## A search over the biaxial strain in the (111) plane for a given maximum zone-centre phonon frequency without LO shift of Ge (diamond)

The exercise asked at which biaxial strain in the (111) plane the maximum zone-centre phonon frequency without LO shift of Ge (diamond) reached 276 cm⁻¹, within 1 cm⁻¹. Calculations with PBE in ABINIT 10.8.3 were used to answer it. Runs could be carried out only at -1.6, -0.8, 0, +0.8 and +1.6 %, so the search was restricted to these settings.

At -1.6 %, the first calculation gave 281 cm⁻¹. With the first run at the end of the available range and its result too high, every remaining candidate lay on one side. We took 0 % next and obtained 275 cm⁻¹. This was within the tolerance of the target, and the search ended after two runs.